Our target is a transverse speed of sound of 3.383 km/s, within 0.080 km/s, among 10 crystals that contain tin. The transverse speed of sound is calculated one crystal at a time with LDA in SIESTA. Here is the mean nearest-neighbour distance for each candidate, taken from earlier calculations.

| candidate | mean nearest-neighbour distance (Å) |
|---|---|
| MgZnSn2O6 (R3) | 2.02 |
| SnBi (rock salt) | 3.12 |
| SnSO (Imma) | 2.26 |
| PtSn (CsCl type) | 2.86 |
| SiSn (wurtzite) | 2.58 |
| MgSnSeC (R3m) | 2.25 |
| GeSnO4 (Cmmm) | 1.93 |
| Si5Sn3 (P-43m) | 2.46 |
| AuSn (NiAs type) | 2.80 |
| SiSn (rock salt) | 2.79 |

For crystals that contain tin, earlier results suggest a simple rule: a larger mean nearest-neighbour distance mostly means a lower transverse speed of sound. We follow it here. Our first calculation, for SiSn (wurtzite), gives 2.901 km/s. That is too low, so next we take a crystal with a smaller mean nearest-neighbour distance: Si5Sn3, whose mean nearest-neighbour distance is 2.46 Å. It gives 3.246 km/s. Since the result is below the target, we pick SnSO, with a smaller mean nearest-neighbour distance of 2.26 Å. Result: 2.694 km/s. The result for SnSO moved away from the target, against the rule of thumb, so the mean nearest-neighbour distance is not all that counts. We carry on with the search. Since the result is below the target, we pick MgZnSn2O6, with a smaller mean nearest-neighbour distance of 2.02 Å. Result: 3.398 km/s. Close enough to 3.383 km/s. This crystal is the one we were after.